## Search over pressure for a chosen volume per atom of Si5Ge3Sn2C4 (R3m)

The aim is to find the pressure that brings the volume per atom of Si5Ge3Sn2C4 (R3m) to 16.46 Å³, with a tolerance of 0.03 Å³. Runs were done with r2SCAN+rVV10 in VASP. The available settings are limited to 0, 0.5, 1 and 1.5 GPa.

At 1.5 GPa, a value of 16.12 Å³ is obtained. The value so far is too low. Since pressure lowers the volume per atom, the next run uses 1 GPa, which gives 16.24 Å³. A linear estimate from the last two runs puts the target at about 0.08 GPa. The closest setting available, 0 GPa, was used and gives 16.53 Å³. The target is bracketed by 0 GPa and 1 GPa. At 0.5 GPa, which lies between them, 16.38 Å³ is obtained. The closest result is 16.53 Å³, obtained with 0 GPa, and it is still outside the tolerance. The target of 16.46 Å³ lies between the results for 0 GPa and 0.5 GPa, which are neighbouring settings, so no further setting can be tried. Linear interpolation gives about 0.23 GPa as the point where the target would be reached.

Each of the runs discussed above is collected in the table that follows, ordered as they were run.

```
pressure (GPa)  volume per atom (Å³)
1.5                            16.12
1                              16.24
0                              16.53
0.5                            16.38
```